Using WC in GPAW, I looked for the pressure that brings the density of TaNi2 (I4/mmm) to 13.10 g/cm³, to within 0.04 g/cm³. I should say that runs are possible at 0, 5, 10 and 15 GPa and at nothing in between.

At 0 GPa, the first calculation gave 12.84 g/cm³.

Up to now the value is too low. It is known that pressure raises the density. Following that, the search moves on to 5 GPa, where the result is 13.10 g/cm³.

That meets the target within the tolerance, so there was no need to go further. In all, the search used two runs.